**Matching a wanted minimum direct gap for ScAlGaInO6 (R3) by adjusting the biaxial strain in the (0001) plane**

We want the biaxial strain in the (0001) plane at which ScAlGaInO6 (R3) has a minimum direct gap of 3.251 eV, to within 0.030 eV. The runs use PBEsol in VASP. The available settings are -3, -1.5, 0, +1.5 and +3 %. There are no runs at any other setting.

At 0 %, the result is 3.080 eV. +3 % next, since the result is too low and a single run shows no direction. It gives 2.698 eV. On a straight line through the last two results, the target sits at about −1.3 %. At −1.5 %, the nearest setting, we get 3.186 eV. The last step helped but fell short, so −3 % next. It gives 3.266 eV. That meets the target of 3.251 eV within the tolerance, which ends the search. Interpolated between the runs, the setting for exactly 3.251 eV is about −2.72 %.